Calculations with PBE in VASP were performed for one candidate at a time, to identify which of 9 crystals of space group P6_3/mcm that contain germanium has a lattice parameter c of 4.99 Å within 0.01 Å.

The mean atomic mass of each candidate, known beforehand, is listed below.

```
candidate	mean atomic mass (u)
Cr3Mo2Ge3C	64.20
Ti3V2Ge3	57.92
Zr3V2Ge3	74.18
La5CoGe3	107.93
Cr5CuGe3	60.16
V3Fe2Ge3C	54.94
Cr3Ni2Ge3C	55.92
Co5Ge3C	58.29
V5Ge3B	53.71
```

Earlier results for crystals of space group P6_3/mcm that contain germanium show that those with a higher mean atomic mass mostly have a larger lattice parameter c. This trend guided the choice of candidates.

1. The search starts with V5Ge3B, which gives 4.94 Å.
2. Since the value falls short of the target, Cr3Ni2Ge3C was taken next because of its higher mean atomic mass of 55.92 u. The result is 5.06 Å.
3. To lower the result, a candidate with a lower mean atomic mass was selected: V3Fe2Ge3C, with 54.94 u. It gives 5.00 Å.

This crystal meets the criterion, and the search stops here.